At what thickness of a film with (110) faces does the band gap of AgGaS2 (I-42d) reach 1.572 eV, within 0.030 eV? Calculations with PBE in the unnamed code answer this question. The settings open to calculation are 4.1, 6.1, 8.2 and 10.2 Å.

At 6.1 Å, the calculation yields 1.929 eV.

The value exceeds the target. To learn the direction, we try 10.2 Å, which gives 1.572 eV. The result falls within the tolerance around the target. The search is complete after two runs.